**Finding the biaxial strain in its plane at which GaTe (single layer) reaches a given electron affinity**

To find the biaxial strain in its plane that gives GaTe (single layer) an electron affinity of 3.82 eV within 0.01 eV, I ran PBEsol calculations in GPAW 26.7.0. We can only run the calculations at 0, +0.75, +1.5 and +3 %.

At +3 %, the first run gives 4.03 eV. With the first run at the limit of the range giving a value that was too high, every remaining setting lies on one side of it. Next in line was +0.75 %, which gave 3.85 eV.

Right direction, too short a step. Going further, to 0 %, gives 3.82 eV. This lies within the tolerance of the target, which ends the search.

The table lists every run from the steps above, in order.

| strain (%) | electron affinity (eV) |
|---|---|
| 3 | 4.03 |
| 0.75 | 3.85 |
| 0 | 3.82 |